Goal: a Fermi velocity of 3.077 ×10⁵ m/s ± 0.050 ×10⁵ m/s among 11 crystals of the CdI2 type that contain cobalt. Candidates are calculated one by one (PBE, FLEUR). Before these calculations, the structures were relaxed using PBEsol.

The mean atomic mass, already known, is listed for each candidate:

```
candidate,mean atomic mass (u)
VCo2,56.3
Co2Ir,103.4
CoRu2,87.0
NbCo2,70.3
Co2Ru,73.0
CoCu2,62.0
CoAg2,91.6
FeCo2,57.9
CoIr2,147.8
Co2Cu,60.5
MnCo2,57.6
```

In earlier results for crystals of the CdI2 type that contain cobalt, mean atomic masses and Fermi velocities mostly rise together, a higher mean atomic mass going with a higher Fermi velocity. This guides the choice.

1. Start with CoCu2: 4.049 ×10⁵ m/s.
2. The result is too high. VCo2, with the lower mean atomic mass of 56.3 u, follows and gives 2.666 ×10⁵ m/s.
3. Linear estimate from the last two results: mean atomic mass about 58.0 u. Closest remaining: FeCo2 at 57.9 u, result 3.045 ×10⁵ m/s.

This matches 3.077 ×10⁵ m/s within the tolerance, so this crystal is the one looked for.